**The transverse speed of sound of ZnS (wurtzite) as a function of the pressure**

At which pressure does the transverse speed of sound of ZnS (wurtzite) come to 2.83 km/s, within 0.01 km/s? This question is answered here with PET-OMAD-S calculations in UPET. Only the settings 0, 2.5, 5 and 7.5 GPa were available for the runs.

A first run was made at 0 GPa and gave 2.89 km/s. Run one used an end setting and came out too high. That leaves settings on one side only. Next is 5 GPa, which gives 2.74 km/s. The last two runs give a straight line that meets the target at roughly 2.0 GPa, and the run at the closest available setting, 2.5 GPa, gives 2.83 km/s. Since this result lies within the tolerance, the search was complete after three runs.